## Determination of the share of O replaced by S required for a target film height in CuO (single layer)

For CuO (single layer), the share of O replaced by S required to bring the film height to 0.527 Å, within 0.030 Å, was established by a series of PBEsol calculations with VASP 6.6.1. The search is limited to the values 0, 25, 50, 75 and 100 %, at which calculations can be performed.

A value of 0.866 Å resulted from the initial run at 50 %. A second run at 75 % was made to determine the direction, since the first value was too high. It yielded 0.877 Å. Since the previous change moved the result away from the target, the next run was made on the opposite side, at 25 %, yielding 0.653 Å. The direction of the last step was correct, but a larger change was needed. At 0 %, a value of 0.508 Å was found. The deviation from the target of 0.527 Å is smaller than the tolerance, and the search was stopped at this point. Interpolation between the runs places a value of exactly 0.527 Å at about 3.3 %.